For HfZnP2 (R3m), we seek the pressure at which the maximum zone-centre phonon frequency without LO shift comes to 365.90 cm⁻¹ within 0.70 cm⁻¹, using PBE calculations in VASP 6.6.1. Calculations are available only at 0, 1, 2 and 4 GPa, so the answer must be chosen from these settings.

The search begins at 0 GPa with a value of 362.21 cm⁻¹.

The opening run, at the outermost setting, returned a value that is too low. The remaining candidates all lie on one side of it, so 1 GPa follows, with a result of 365.99 cm⁻¹.

This agrees with the target of 365.90 cm⁻¹ within the tolerance, so the search ends after two runs.